### Finding a suitable volume per atom among crystals that contain iron

This page records a search among 14 crystals that contain iron for a volume per atom of 15.59 Å³ (tolerance 0.30 Å³). Each candidate was calculated individually with PET-OMat-S as implemented in UPET 0.3.1.

The mean atomic mass is available for all candidates and is tabulated here.

```
candidate             mean atomic mass (u)
LiFe2AgO4 (P2/m)                     36.31
LiZr2FeO6 (Amm2)                     34.12
FeSbO2F2 (C2/c)                      41.27
FeRuBi2O6 (R3)                       67.09
LuFe2B2 (I4/mmm)                     61.66
FeCo2Au4 (R-3m)                     137.37
Fe5Ni (C2/m)                         56.32
Fe5Co2Ni2Pt (P4/mmm)                 70.96
CaFeCoSb2 (I-4m2)                    79.68
Cr2FeRuN (P4/mmm)                    54.98
Lu2FeNi3B4C2 (C222)                  54.09
LaAl2FeO6 (R32)                      34.47
Fe2NiPt5 (I4/mmm)                   143.22
Hf6FeTeS (P-6)                      142.94
```

In earlier results for crystals that contain iron, crystals with a higher mean atomic mass have mostly shown a larger volume per atom. This observation is used to choose among the candidates.

For FeSbO2F2, the first candidate, the calculated volume per atom is 13.92 Å³.

The next candidate is LuFe2B2, selected for its higher mean atomic mass of 61.66 u, since the previous value was too low. Its result is 11.10 Å³.

With LuFe2B2, the result departed from the target despite the rule of thumb. Other factors besides the mean atomic mass evidently play a part, and the search goes on. To raise the result, a candidate with a higher mean atomic mass is needed. FeCo2Au4, at 137.37 u, gives 15.42 Å³.

This crystal meets the target within the tolerance and is the one sought.